The task is to find the biaxial strain in the (001) plane at which Mg3ZnO4 (C2/m) has a minimum direct gap of 3.66 eV, within 0.01 eV, using PBEsol calculations in GPAW. The calculations can only be run at a fixed set of settings: -3.6, -2.4, -1.2 and 0 %.

To begin with, a calculation at −3.6 % yields 3.88 eV. With the first run at a limit of the range and its value too high, the remaining candidates all lie on one side. Trying −1.2 % next gives 3.74 eV. Drawing a straight line through the last two results points to roughly +0.2 %. The closest setting on offer, 0 %, yields 3.66 eV. Close enough: the search is complete.